## Finding the biaxial strain in the (001) plane that gives MoSi2 (I4/mmm) a target density

We determine the biaxial strain in the (001) plane at which the density of MoSi2 (I4/mmm) reaches 6.520 g/cm³ within 0.030 g/cm³, using PBEsol calculations in the unnamed plane-wave code. The accessible settings are limited to -2.4, -1.2, 0, +1.2 and +2.4 %.

Starting from −1.2 %, the result is 6.471 g/cm³. The value so far is too low. Since stretching a crystal usually lowers its density, the next run uses −2.4 % and gives 6.596 g/cm³. For the target of 6.520 g/cm³, the two neighbouring settings −2.4 % and −1.2 % give results on either side, both outside the tolerance. Closest among them is −1.2 %, with 6.471 g/cm³. Drawing a straight line between the two results gives about −1.7 %.